Ga3InSe2S2 (P3m1): finding the biaxial strain in the (0001) plane that gives the wanted minimum direct gap

For Ga3InSe2S2 (P3m1), which biaxial strain in the (0001) plane gives a minimum direct gap of 0.99 eV? A result within 0.03 eV counts. We find out with HSE06@PBE in GPAW. The crystal structures were relaxed beforehand with a different method, PBE+D3(BJ). Pick from 0, +1, +2 and +3 %. Those are the only settings we can run.

We start at +1 %. The result is 1.45 eV. We are above the target, but one run gives no direction. The second run, at 0 %, gives 1.69 eV. A straight line through the last two points meets the target at roughly +2.9 %. So we try +3 % next. The result is 1.00 eV. That is within the tolerance, so the search stops here.